### Selecting from crystals of space group P4/mmm that contain sulfur by linear thermal expansion coefficient at 300 K

Which of 11 crystals of space group P4/mmm that contain sulfur has a linear thermal expansion coefficient at 300 K of 10 ×10⁻⁶/K, within 1 ×10⁻⁶/K? The linear thermal expansion coefficient at 300 K is calculated for one candidate at a time with PBEsol in VASP.

Listed below is the shear modulus for each candidate, as found in earlier calculations.

```
candidate,shear modulus (GPa)
La2SeS,39.6
Na4SeS,16.9
Li4SeS,30.0
La2TeS,32.0
Y2SeS,40.2
YScS2,51.5
CaMgS2,45.6
K4SeS,9.3
Y2PS,65.6
Ca2SeS,37.9
CaPbS2,34.1
```

In earlier results for crystals of space group P4/mmm that contain sulfur, those with a higher shear modulus were mostly the ones with a smaller linear thermal expansion coefficient at 300 K. This is used to pick the next candidate.

Starting with Na4SeS, the calculation gives 26 ×10⁻⁶/K.

Since the result is too high, the next candidate has a higher shear modulus. YScS2, with 51.5 GPa, gives 13 ×10⁻⁶/K.

The last two results, joined by a straight line, point to a shear modulus of about 59.5 GPa. Taking Y2PS (65.6 GPa), the closest remaining, gives 10 ×10⁻⁶/K.

This is the crystal that was looked for, and the search ends here.